The task is to find the biaxial strain in the (0001) plane at which VMoSe2S2 (P-6m2) has a density of states near the Fermi level of 0.447 states/eV per atom, to within 0.004 states/eV per atom. The calculations use LDA in SIESTA. All structures had been relaxed beforehand with PBE+D3(BJ). Only the settings -1.5, -0.75, 0, +0.75 and +1.5 % are available for runs.

The search begins at 0 %, with a result of 0.483 states/eV per atom. The result exceeds the target. A second run at -0.75 % is needed to see the trend, and it yields 0.511 states/eV per atom. Fitting a straight line to the last two results puts the target near +0.96 %. The run at +0.75 %, the nearest setting, gives 0.460 states/eV per atom. Still on the same side of the target, we go on to +1.5 %. This gives 0.446 states/eV per atom. The result lies within the tolerance, and the target of 0.447 states/eV per atom is met after four runs. Interpolated between the runs, 0.447 states/eV per atom corresponds to about +1.446 %.